This report covers a search for the shear strain between [010] and [001] that gives TiV2WO8 (Pm) a mean nearest-neighbour distance of 1.9107 Å within 0.0004 Å, based on SevenNet-0 calculations in SevenNet 0.13.0. Runs can only be made at the following settings: 0, +1.8, +3.6 and +5.4 %.

At +3.6 %, the first calculation yields 1.9119 Å. Since the value is too high and one run does not show the trend, the next run is at 0 %. Result: 1.9201 Å. Moving the other way, to +5.4 %, gives 1.9110 Å. This agrees with the target within tolerance, which ends the search.

The table below lists all runs described above, in the order in which they were made.

```
strain (%)  mean nearest-neighbour distance (Å)
3.6                                      1.9119
0                                        1.9201
5.4                                      1.9110
```